We ask which of 13 crystals of space group Cm has a minimum direct gap of 2.2 eV, within 0.2 eV. The minimum direct gap is calculated with PBEsol in Quantum ESPRESSO, one candidate at a time.

As a starting point, the following table gives the volume per atom of each candidate, taken from earlier calculations.

| candidate | volume per atom (Å³) |
|---|---|
| Mg2PbTe2Se | 33.351 |
| Y2AlGa3N6 | 13.009 |
| Zn2MoSiO7 | 11.988 |
| In6AsP5 | 25.778 |
| GaPN2O | 11.838 |
| Sc2HfGeO7 | 13.392 |
| Al2Se2S | 23.389 |
| Ga6AsP5 | 20.477 |
| TaNbO5 | 13.834 |
| Cs2IBrO6 | 19.639 |
| Tl3Cu5O4 | 16.790 |
| KPH2SO3 | 14.104 |
| Al4InBN6 | 10.406 |

Earlier results give a useful pointer here: among crystals of space group Cm, those with a larger volume per atom tend, in most cases, to have a smaller minimum direct gap.

Starting with Mg2PbTe2Se, we obtain a minimum direct gap of 1.5 eV.

Since the value is too low, we move to a crystal with a smaller volume per atom, namely In6AsP5 at 25.778 Å³. Its result is 0.3 eV.

Contrary to the expected tendency, In6AsP5 lies further from the target. The volume per atom alone does not decide the outcome, and we continue. As the value is too low, the next candidate should have a smaller volume per atom. For Tl3Cu5O4, with 16.790 Å³, the calculation gives 0.4 eV.

That falls short of the target, which points to a smaller volume per atom. The next candidate is Al4InBN6 (10.406 Å³), and it yields 2.4 eV.

Since this result falls within the tolerance, this is the crystal that was sought, found after four runs.